## CrSb2 (I4/mcm): adjusting thickness of a film with (101) faces to reach a required maximum atomic spin moment

The task is to find the thickness of a film with (101) faces at which CrSb2 (I4/mcm) has a maximum atomic spin moment of 3.71 μB, to within 0.04 μB. Calculations with PBE, run in the unnamed plane-wave code, are used for this. Calculations are available only at the following settings: 4.3, 6.5, 8.6 and 10.8 Å.

The search starts at 6.5 Å. The result there is 3.05 μB.

The value is below the target. Since a single point gives no direction, a second run follows at 4.3 Å. It gives 3.72 μB. This meets the target of 3.71 μB within the tolerance. The search is complete.